Which biaxial strain in the (110) plane brings the maximum zone-centre phonon frequency without LO shift of AlCu (P4/mmm) to 264.4 cm⁻¹, within 2.0 cm⁻¹? Calculations with PBEsol, done in SIESTA, settle this. The available settings are -2, -1, 0, +1 and +2 %. No other setting can be run.

First run at +1 %. Result: 271.2 cm⁻¹. Above the target. One point gives no direction. Second run at 0 %: 279.2 cm⁻¹. A linear estimate from the last two runs gives about +1.9 %. The run is made at +2 %, the nearest setting. Result: 265.5 cm⁻¹. This is close enough. The search stops.

All runs described above are given below, in order.

| strain (%) | max. phonon at Γ, no LO shift (cm⁻¹) |
|---|---|
| 1 | 271.2 |
| 0 | 279.2 |
| 2 | 265.5 |